The task is to find which of 14 crystals that contain molybdenum has a longitudinal speed of sound of 7.58 km/s, within 0.10 km/s. We calculate the longitudinal speed of sound one candidate at a time with PET-OMat-S in UPET.

Earlier calculations give the volume per atom of each candidate, as listed below.

\begin{tabular}{lrr}
\hline
candidate & structure & volume per atom (Å³) \\
\hline
Al9CdFeMo & P-6m2 & 16.8 \\
TiMo8 & I4/mmm & 15.8 \\
Hf3MoN4 & Pmn2\_1 & 11.4 \\
WMoSi2Ge2 & P4mm & 14.5 \\
Mn2MoSi & Heusler & 12.1 \\
W2MoSi6 & I4/mmm & 13.6 \\
TaCrMo4N6 & P3m1 & 10.0 \\
Nb2Mo3 & C2/m & 16.7 \\
TiRu2Mo & P4/mmm & 14.7 \\
Al5AgWMo & P4/mmm & 15.6 \\
Ti5MoC6 & C2/m & 10.2 \\
TaW2Mo & F-43m & 16.5 \\
HfMoN & Pm & 13.7 \\
Cr4WMo3N8 & P-3m1 & 9.3 \\
\hline
\end{tabular}

For crystals that contain molybdenum, earlier results link a larger volume per atom to a lower longitudinal speed of sound in most cases, and the search follows this trend. First, TiMo8 yields 6.17 km/s. To raise the value, we pick a crystal with a smaller volume per atom, W2MoSi6 at 13.6 Å³. It gives 7.06 km/s. From the last two results, a linear estimate gives a volume per atom of about 12.3 Å³. The closest candidate left is Mn2MoSi (12.1 Å³), which gives 7.08 km/s. The result falls short of the target. We move to a smaller volume per atom and take Hf3MoN4 (11.4 Å³), which yields 6.28 km/s. Against expectation, Hf3MoN4 shifts the result away from the target. We conclude that volume per atom alone does not control it and continue. To raise the value, we pick a crystal with a smaller volume per atom, Cr4WMo3N8 at 9.3 Å³. It gives 7.64 km/s. The result lies within the tolerance, so this is the crystal we look for, found after five runs.